### Biaxial strain in the (001) plane as a means of fixing the volume per atom of NaFeSn2O6 (C2/c)

Target: a volume per atom of 13.805 Å³ ± 0.020 Å³ for NaFeSn2O6 (C2/c). Parameter varied: biaxial strain in the (001) plane. Method: r2SCAN, VASP. The available settings are limited to -1.6, -0.8, 0, +0.8 and +1.6 %, and each run uses one of these.

Run 1, at 0 %, gives 13.841 Å³.

At this stage the result is too high, and stretching a crystal usually gives it more volume. Setting −1.6 % is therefore run next. It gives 13.650 Å³.

The target is bracketed by the runs at −1.6 % and 0 %. A run at −0.8 %, inside that range, gives 13.745 Å³.

At this point the search stops without success. The results for the adjacent settings −0.8 % and 0 % lie on either side of the target of 13.805 Å³, but neither is within the tolerance. Setting 0 % is the closer, with 13.841 Å³. Drawing a straight line between the two results gives about −0.30 % for the target.